We are looking for a crystal among 11 crystals that contain magnesium with a density of 5.546 g/cm³, give or take 0.090 g/cm³. Each candidate is calculated in turn with AM05 in VASP. The table below gives the mean atomic mass of each candidate, which is known beforehand.

```
candidate     structure  mean atomic mass (u)
BaMgGa           P4/nmm                 77.12
Mg3Pd3As4         P-43m                 69.19
Mg2HfTiO6         Fm-3m                 37.10
MgHgSe2            P3m1                 95.71
MgInSb     half-Heusler                 86.96
Mg2Ag2CS           P4mm                 51.40
MgSiAs2           I-42d                 50.56
MgPtSb     half-Heusler                113.72
Mg2TeS               Cm                 52.07
MgPbS2             R-3m                 73.91
Li2MgHg          P4/mmm                 59.69
```

Earlier results for crystals that contain magnesium show that those with a higher mean atomic mass mostly have a higher density. We use that to pick the next candidate.

1. We start with MgPbS2, which gives 5.671 g/cm³.
2. That is too high, so we pick a crystal with a lower mean atomic mass next: Mg3Pd3As4, whose mean atomic mass is 69.19 u. It gives 5.510 g/cm³.

So this crystal matches within the tolerance, and the search stops here.